## Target mean nearest-neighbour distance of PbSnS2 (R-3m): scan over thickness of a film with (10-10) faces

This search looked for the thickness of a film with (10-10) faces at which PbSnS2 (R-3m) had a mean nearest-neighbour distance of 2.6097 Å, within 0.0030 Å. All runs used PBEsol in the unnamed code. Runs were limited to 4.8, 5.9, 7.1 and 8.3 Å, and the answer was sought among these settings only.

The search began with a run at 7.1 Å and a result of 2.6629 Å. This came out too high, but one run alone did not show the direction, so a second run followed at 8.3 Å, giving 2.6641 Å.

Because the last step went the wrong way, we ran the calculation at 5.9 Å on the other side and obtained 2.6323 Å. The change was in the right direction but too small, so we went on to 4.8 Å and obtained 2.6116 Å. With this result inside the tolerance, the search was complete after four runs.